Calculations with PBEsol in Quantum ESPRESSO, done one candidate at a time, are used to find which of 12 crystals that contain boron has an estimated Vickers hardness of 24.74 GPa within 0.70 GPa.

Earlier calculations give the formation energy of each candidate, as listed below.

| candidate | structure | formation energy (eV/atom) |
|---|---|---|
| In3BSb4 | P-43m | 0.17 |
| BN | wurtzite | -1.37 |
| BP | zinc blende | -0.44 |
| GaBSbP | P3m1 | -0.02 |
| AlB2SbP2 | I-4m2 | -0.02 |
| InB2AsP2 | P3m1 | 0.12 |
| Ga2BP3 | P3m1 | -0.20 |
| AlBN2 | P3m1 | -1.06 |
| GaBAs2 | P-4m2 | 0.02 |
| Al2BN3 | P3m1 | -1.15 |
| In2BP3 | Imm2 | -0.07 |
| AlBSbP | P3m1 | -0.06 |

In earlier results for crystals that contain boron, crystals whose formation energy is higher mostly had a lower estimated Vickers hardness. The search follows this rule within the family.

Starting with In2BP3 gives 7.03 GPa. The value is below the target. A candidate with a lower formation energy, BP at -0.44 eV/atom, gives 24.73 GPa. That value meets the target of 24.74 GPa, so this crystal is the one looked for.